Search over pressure for a target minimum direct gap in MgAlInO4 (R3m)

We looked for the pressure at which MgAlInO4 (R3m) has a minimum direct gap of 5.073 eV, to within 0.010 eV, using mBJ in VASP 6.6.1. The crystal structures had been relaxed with PBEsol before these calculations. The possible settings were 0, 1.5, 3, 4.5 and 6 GPa, and runs were restricted to these.

Starting at 0 GPa, we obtained 4.819 eV. After the first run at the end of the range gave too low a value, the only settings left were on one side of it. We ran 1.5 GPa next. The result was 4.885 eV.

A linear estimate from the last two runs gave about 5.8 GPa. At 6 GPa, the nearest available setting, the result was 5.072 eV. With that, the target was met and the search was closed.